The question is which of 13 crystals that contain bismuth has an effective hole mass of 2.340 mₑ, within 0.090 mₑ. The effective hole mass is calculated with PBE in GPAW, one candidate at a time.

Earlier calculations give the band gap of every candidate, listed below.

```
candidate   structure  band gap (eV)
Al3BiSb2        I-4m2           0.68
Ba2TaBiSe6      Fm-3m           0.51
Bi4PClO4         C2/m           0.45
B8BiSb3As4      I-4m2           0.77
Tl3BiSe3          R3m           0.98
InBiF4           P2_1           3.09
Ba2TaBiS6       Fm-3m           1.05
Zr2Rh2BiSb        R3m           1.05
LaFe2BiO6          R3           0.87
AgBiP2Se6        P2_1           1.73
BiSbSe3        Pmc2_1           0.76
NaSn2BiO6        P4mm           1.40
Na2Bi2TeS3         Cm           1.10
```

For crystals that contain bismuth, earlier results suggest that a larger band gap usually comes with a larger effective hole mass, so the choice follows that trend. For Na2Bi2TeS3, the first candidate, the calculation gives 0.726 mₑ. The value falls short, so the choice falls on AgBiP2Se6, which has a larger band gap of 1.73 eV. It gives 2.368 mₑ. This crystal matches 2.340 mₑ within tolerance, which ends the search.